# Selecting from crystals of space group I-42d that contain carbon by elastic constant C11

This search identifies, among 9 crystals of space group I-42d that contain carbon, a crystal whose elastic constant C11 equals 287.81 GPa within 7.00 GPa, calculating one candidate at a time (MACE-MPA-0, MACE 0.3.16).

Each candidate's mean nearest-neighbour distance, taken from earlier calculations, is listed in the table.

| candidate | mean nearest-neighbour distance (Å) |
|---|---|
| WSiC2 | 1.93 |
| B2CS | 1.75 |
| Al2CO | 1.94 |
| B2TeC | 1.87 |
| Si2GeC | 2.05 |
| Al2TeC | 2.18 |
| Si2SnC | 2.12 |
| B2SeC | 1.79 |
| Al2CS | 2.06 |

Guided by earlier results, in which crystals of space group I-42d that contain carbon with a larger mean nearest-neighbour distance mostly show a lower elastic constant C11, the search proceeds accordingly.

Al2TeC is tried first, with an elastic constant C11 of 137.08 GPa. The value is too low. WSiC2, with a smaller mean nearest-neighbour distance (1.93 Å), gives 287.63 GPa. This crystal fulfils the requirement, and the search is complete after two runs.